Which of 12 crystals that contain indium has a mean nearest-neighbour distance of 2.3657 Å, within 0.0300 Å? We calculate the mean nearest-neighbour distance one candidate at a time with SCAN in GPAW 26.7.0.

The table below gives the known mean atomic mass of each candidate.

```json
[
  {"candidate": "Na3InF6", "structure": "Fm-3m", "mean atomic mass (u)": 29.78},
  {"candidate": "LiInGe", "structure": "half-Heusler", "mean atomic mass (u)": 64.80},
  {"candidate": "InF", "structure": "rock salt", "mean atomic mass (u)": 66.91},
  {"candidate": "InNi", "structure": "CsCl type", "mean atomic mass (u)": 86.76},
  {"candidate": "CaIn2", "structure": "cubic Laves", "mean atomic mass (u)": 89.91},
  {"candidate": "GaInN2", "structure": "P3m1", "mean atomic mass (u)": 53.14},
  {"candidate": "Al2GaInSb4", "structure": "Cm", "mean atomic mass (u)": 90.69},
  {"candidate": "Ga3InSb4", "structure": "P-43m", "mean atomic mass (u)": 101.38},
  {"candidate": "Al2GaInP4", "structure": "Cm", "mean atomic mass (u)": 45.30},
  {"candidate": "In2Pt", "structure": "antifluorite", "mean atomic mass (u)": 141.57},
  {"candidate": "In2Ag", "structure": "C2/m", "mean atomic mass (u)": 112.50},
  {"candidate": "Al3InP4", "structure": "P-43m", "mean atomic mass (u)": 39.96}
]
```

Earlier results for crystals that contain indium show that those with a higher mean atomic mass mostly have a larger mean nearest-neighbour distance, and this guided the choice of candidates.

The first calculation, for InF, yields 2.7310 Å. Since the result lies above the target, we turn to a crystal with a lower mean atomic mass, namely Na3InF6 (29.78 u), which yields 2.2420 Å. The straight line through the last two points reaches the target at a mean atomic mass near 39.17 u, and Al3InP4, whose mean atomic mass of 39.96 u is closest among those left, yields 2.3953 Å. That places it within the tolerance, and the search concludes after three runs.